Here I looked for the pressure that gives In2Ag (R3m) a mean nearest-neighbour distance of 2.9581 Å, allowing a deviation of 0.0010 Å. All runs used PBE in VASP 6.6.1. One thing to be aware of is that the setting cannot be varied freely. Runs are possible at 0, 0.5, 1, 1.5 and 2 GPa and at no other values.

At 0.5 GPa, the starting point, the result is 2.9634 Å. The current result is too high, and pressure usually brings the atoms closer together. Putting those two together, the next setting to try was 1.5 GPa. It gave 2.9525 Å. Drawing a straight line through the last two results puts the target at roughly 0.99 GPa. The closest setting I could use is 1 GPa, and it gives 2.9577 Å. Since this is within the tolerance, the search is finished, with three runs in total.